The aim is to find the strain along [1-100] under uniaxial stress at which the Fermi velocity of SrGa2 (P6/mmm) reaches 5.71 ×10⁵ m/s within 0.02 ×10⁵ m/s. Each run uses PBEsol in GPAW. Only the settings -4.5, -3, -1.5 and 0 % are available for calculation.

A first calculation at -3 % gives 5.74 ×10⁵ m/s. The value lies too high. To find which way to go, the next run is at -1.5 %, and it gives 5.65 ×10⁵ m/s. The results for -3 % and -1.5 % lie on either side of the target of 5.71 ×10⁵ m/s. These two settings are neighbours in the available set. Both results miss the tolerance. The nearer one belongs to -3 % and equals 5.74 ×10⁵ m/s. The target would be reached at about -2.5 % on a straight line between them.